Which of these 15 crystals of space group Imm2 has a longitudinal speed of sound of 2.743 km/s, within 0.300 km/s? We calculate the longitudinal speed of sound for one candidate at a time, using PET-OMAD-S in UPET.

Each candidate's volume per atom is known from earlier calculations, as shown in this table:

| candidate | volume per atom (Å³) |
|---|---|
| ZrHf2Ti2N5 | 10.7 |
| Al3SbAsP | 23.9 |
| YSc3InN5 | 12.1 |
| MgZnHgTe3 | 31.9 |
| Al5Sb3As2 | 26.5 |
| Cd2HgS3 | 24.9 |
| Si8GeC | 18.0 |
| Si7C3 | 13.5 |
| Zr8Te3SeN8 | 16.0 |
| CsRbGeI5Br | 38.4 |
| Zn5TeSe3S | 22.8 |
| B3P2N | 9.5 |
| Hg3SeS2 | 26.4 |
| Mg6SiGeSn | 22.6 |
| Cd2HgSe2S | 27.2 |

Earlier results tell us something useful about crystals of space group Imm2: when the volume per atom is larger, the longitudinal speed of sound is mostly lower. This guides which candidate we pick.

Our first candidate, Mg6SiGeSn, gives 5.488 km/s. We are above the target, which points to a larger volume per atom. The next candidate is Cd2HgSe2S, with a volume per atom of 27.2 Å³, and it gives 3.414 km/s. That is too high, so next we try a crystal with a larger volume per atom: MgZnHgTe3, whose volume per atom is 31.9 Å³. It gives 3.181 km/s. Too high. So we look for a larger volume per atom and choose CsRbGeI5Br, at 38.4 Å³. Its result is 1.974 km/s. This search ends without finding the crystal we wanted. According to the results so far and the rule we used to choose candidates, its volume per atom should lie between 31.9 Å³ and 38.4 Å³. None of the untried candidates has a volume per atom in that range. Over all four runs, the closest result was the one for MgZnHgTe3, at 3.181 km/s.